Which of 10 crystals that contain germanium has an effective electron mass of 0.30 mₑ, within 0.02 mₑ? The effective electron mass is calculated for one candidate at a time. The calculations use PBE in the unnamed code.

For each candidate, the band gap has already been calculated. The values are collected below.

```
candidate           band gap (eV)
Si2GeSnO8 (Cmmm)            2.198
SiGe2SnO8 (P2/m)            1.441
Y2GeSnO7 (Cm)               3.303
Zn4SiGeSn2O12 (R3)          1.476
La2SiGeO7 (Cm)              4.285
Sc2SiGeO7 (Cm)              4.386
Ge3Sn3N8 (R3)               0.463
Zn2SiGeAs4 (I-4)            0.402
Si2Ge3SnN8 (R-3m)           1.268
HfSiGe2O8 (Pmmm)            1.373
```

Among crystals that contain germanium, a larger band gap mostly goes with a larger effective electron mass. Earlier results show this. We use it to pick the next candidate. First comes Zn4SiGeSn2O12. Its result is 0.21 mₑ. The result is below the target. A crystal with a larger band gap is needed. Si2GeSnO8 has a band gap of 2.198 eV, and it gives 0.29 mₑ. This crystal meets the target of 0.30 mₑ. The search is complete.